Search over biaxial strain in the (110) plane for a target maximum atomic spin moment in Sr2HfRuO6 (P4/mmm)

At which biaxial strain in the (110) plane does Sr2HfRuO6 (P4/mmm) reach a maximum atomic spin moment of 0.558 μB, to within 0.040 μB? This is settled by PBE calculations run in GPAW 26.7.0. Available settings for the runs: -3, -1.5, 0, +1.5 and +3 %, and no others.

Run 1, at -1.5 %, comes out at 1.369 μB. That is too high, and one run does not show which way to move, so a second run goes at +1.5 %. It gives 1.404 μB. Moving away from the target means going back. At -3 %, on the other side, the result is 0.531 μB. Close enough to 0.558 μB. Done after three runs.